This search looks for the strain along [1-100] under uniaxial stress that brings the mean nearest-neighbour distance of NbRu3O8 (R-3) to 1.9995 Å within 0.0007 Å, using VASP 6.6.1 with PBE. Calculations are possible at -3.6, -2.4, -1.2 and 0 %, and at no other settings.

The first run, at 0 %, gives 2.0125 Å. So far the value is too high, and stretching a crystal usually moves its atoms apart. That points to -1.2 % as the next setting, and it gives 2.0087 Å. The last two results, joined by a straight line, point to about -4.1 %. Running at the nearest available setting, -3.6 %, gives 1.9990 Å. That is close enough to 1.9995 Å, and the search ends after three runs.